Runs with PBEsol in the unnamed plane-wave code determine the pressure at which ZnSiAs2 (I-42d) has a change in volume per atom of -1.28 %, within 0.09 %. Runs are possible at 0.5, 1, 1.5 and 2 GPa only.

At 2 GPa, the first calculation gives -2.47 %. The opening run takes the outermost setting and falls short of the target. No setting lies further out, so the next candidate is 1.5 GPa. It gives -1.88 %. A straight line through the two latest results meets the target near 0.99 GPa. The closest available setting is 1 GPa, which gives -1.27 %. This result is close enough to -1.28 %, and the search ends after three runs.